We sought the strain along [001] under uniaxial stress at which the band gap of FeSe2 (Pnnm) reaches 0.408 eV within 0.010 eV, using PBEsol calculations in VASP. Calculations are available only at the following settings: -2, -1, 0, +1 and +2 %.

At 0 %, the calculation gives 0.313 eV.

This is too low, and since the direction of change is not yet known, a second run was made at +2 %. It gives 0.406 eV.

The tolerance is thus satisfied, and the search terminates after two runs.